## Search among crystals that contain niobium for a target elastic constant C11

The question for this part of the work was which of 12 crystals that contain niobium reaches an elastic constant C11 of 289.14 GPa, within 10.00 GPa. We answered it with PET-OMAD-S calculations in UPET 0.3.1, one candidate after another. The table below lists the formation energy of the candidates, taken from calculations carried out earlier.

```
candidate  structure  formation energy (eV/atom)
Nb4CN2        I4/mmm                     -1.0173
Nb3Ir          Pm-3n                     -0.4127
NbW2CN2         P3m1                     -0.5740
TaNbAl10         R-3                     -0.2122
Zr2Nb2CN3       P4mm                     -1.4328
NbSnC2           R3m                      0.5389
NbGaTe2        P-3m1                     -0.2003
NbAlWC        P6_3mc                     -0.3188
HfNb2CN2        P3m1                     -1.2149
Ta2Nb2BC       P-3m1                     -0.4720
Nb2VCN2         P3m1                     -0.9704
Hf2NbC2N        P3m1                     -1.1906
```

Within crystals that contain niobium, earlier results show the formation energy and the elastic constant C11 moving in opposite directions for the most part, with a higher formation energy mostly meaning a lower elastic constant C11, and this informed the order of the search.

We began with TaNbAl10 and obtained an elastic constant C11 of 182.97 GPa. The result was too low. We therefore chose a candidate with a lower formation energy, NbW2CN2 with -0.5740 eV/atom, and obtained 561.80 GPa. From a linear estimate based on the last two results we expected the target near a formation energy of -0.3136 eV/atom, so we took NbAlWC, the closest remaining candidate at -0.3188 eV/atom, and obtained 284.95 GPa. The search therefore stopped with this crystal as the one being looked for.